PET-MAD-S 1.6 calculations in UPET 0.3.1 are used to find the strain along [001] under uniaxial stress at which the lattice thermal conductivity at 300 K of HfO2 (Pca2_1) equals 13.3 W/(m K) to within 0.1 W/(m K). Runs are available at -4.5, -3, -1.5 and 0 % and at no other settings.

At −3 %, the starting point, the calculation yields 12.7 W/(m K). Since the result is below the target and one run gives no direction, we add a run at −1.5 %, which yields 11.8 W/(m K). At −4.5 %, the available setting closest to the linear estimate of −4.0 % from the last two runs, the result is 13.3 W/(m K). That is within the tolerance, and the search stops here, after three runs in total.